### Which share of Al replaced by In gives the wanted effective hole mass for Al2GaAsP2 (Cm)

At which share of Al replaced by In does the effective hole mass of Al2GaAsP2 (Cm) equal 0.14 mₑ, within 0.01 mₑ? Calculations with r2SCAN in the unnamed code settle it. Settings are fixed in advance. They are 0, 25, 50, 75 and 100 %, and runs are possible at these only.

At 25 %, the first calculation gives 0.27 mₑ.

That is too high. The direction is not yet known. A second run goes at 75 %. It gives 0.19 mₑ.

The value moved toward the target but stopped short. So the next run goes further, to 100 %. The result is 0.14 mₑ.

That is close enough to 0.14 mₑ. No further runs are needed.

The table lists all runs described above. They appear in the order they were made.

\begin{tabular}{lr}
\hline
share replaced (\%) & hole mass (mₑ) \\
\hline
25 & 0.27 \\
75 & 0.19 \\
100 & 0.14 \\
\hline
\end{tabular}